# The band gap of GaAlAs2 (Cm) as a function of the biaxial strain in the (001) plane

To find out at which biaxial strain in the (001) plane the band gap of GaAlAs2 (Cm) equals 1.11 eV to within 0.01 eV, a series of r2SCAN calculations was run in GPAW 26.7.0. Only the settings -1, 0, +1 and +2 % were available for the runs.

The first run, at 0 %, gives 1.37 eV. This value is higher than the target, and to find out which way to go a second run was made at -1 %, which gives 1.39 eV. The previous step went the wrong way, and so the next run at +2 %, on the other side, gives 1.11 eV. This is close enough to the target of 1.11 eV, so the search ended after three runs.

Every run described in this section appears in the table below, ordered from first to last.

```
strain (%)  band gap (eV)
0                    1.37
-1                   1.39
2                    1.11
```